Exercise: at which biaxial strain in the (110) plane does the density of Ta5Si3 (I4/mcm) reach 13.060 g/cm³, within 0.020 g/cm³? We answer this with calculations using r2SCAN in VASP 6.6.1. Calculations are available only at -1, -0.5, 0, +0.5 and +1 %.

First, a run at +0.5 %. This gives 12.891 g/cm³. The value so far is too low. We know that stretching a crystal usually lowers its density. So the next setting is -0.5 %, on the side this points to. It gives 13.060 g/cm³. This meets the target of 13.060 g/cm³ within the tolerance. The search took two runs.